Calculations with r2SCAN+rVV10 in the unnamed plane-wave code are used to find the strain along [11-20] under uniaxial stress at which the volume per atom of AlNi2 (P-3m1) comes to 11.133 Å³, within 0.003 Å³. Calculations can be run only at the settings 0, +1.5, +3 and +4.5 %, so the answer has to be taken from among these values.

Starting at 0 %, the calculation gives 11.127 Å³. Here the value is too low, and stretching a crystal usually gives it more volume. This points to +3 % as the next setting, which yields 11.180 Å³.

The target falls between the values at 0 % and +3 %. A run at +1.5 %, between the two, gives 11.135 Å³. This is close enough to the target to fall within the tolerance, and the search finishes with three runs. An interpolation between the runs places the exact value of 11.133 Å³ at about +1.12 %.